### W3MoN4 (Pmn2_1): setting the lattice parameter b by share of W replaced by Hf

For W3MoN4 (Pmn2_1), runs with r2SCAN in the unnamed plane-wave code search for the share of W replaced by Hf that brings the lattice parameter b to 5.9906 Å, within 0.0200 Å. Sampling is restricted to 0, 33.3, 50, 83.3 and 100 %, with nothing in between.

A first calculation at 100 % returns 6.0665 Å.

Starting from an extreme setting gave a value that was too high. That leaves settings on one side only, and 50 % comes next, with a result of 5.8618 Å.

Following a straight line through the last two runs leads to about 81 %. At 83.3 %, nearest to that, the result is 5.9849 Å.

The target of 5.9906 Å is met within the tolerance, and the search is complete after three runs.